Among 12 crystals that contain niobium, which one comes to a density of states near the Fermi level of 0.599 states/eV per atom, within 0.020 states/eV per atom? To find out, r2SCAN calculations are run in VASP 6.6.1, one crystal at a time.

Here are the mean nearest-neighbour distances of all candidates, taken from earlier calculations.

```
candidate          mean nearest-neighbour distance (Å)
RbNb2O5 (Cmmm)                                   2.108
NbMo7 (C2/m)                                     2.735
TaNbC (P3m1)                                     2.195
Nb3AlAgMo3 (Pmm2)                                2.559
Nb3VCN3 (Pmm2)                                   2.129
SrNb2C2 (P2/m)                                   2.217
NbRh (P4/mmm)                                    2.787
NbAu (P4/nmm)                                    2.842
Ta2Nb4CN2 (C2)                                   2.165
ZrNbW2C4 (C2/m)                                  2.179
NbCrSi3C5 (P3m1)                                 1.924
TiTaNbC3 (I4mm)                                  2.176
```

Among crystals that contain niobium, a larger mean nearest-neighbour distance has mostly gone with a higher density of states near the Fermi level in earlier results. The search uses this to pick candidates.

The search begins with Nb3VCN3, whose density of states near the Fermi level is 0.511 states/eV per atom. The value falls short, so the next choice is SrNb2C2, with a larger mean nearest-neighbour distance of 2.217 Å. It comes out at 0.461 states/eV per atom. The result for SrNb2C2 moved away from the target, against the rule of thumb. So mean nearest-neighbour distance alone does not settle it, and the search goes on. Since the value lies below the target, we take NbMo7, whose mean nearest-neighbour distance is larger at 2.735 Å. Its result is 0.523 states/eV per atom. That is below the target, so the next candidate has a larger mean nearest-neighbour distance: NbAu, at 2.842 Å. It gives 0.606 states/eV per atom. That matches the target 0.599 states/eV per atom within the tolerance, and the search ends after four runs.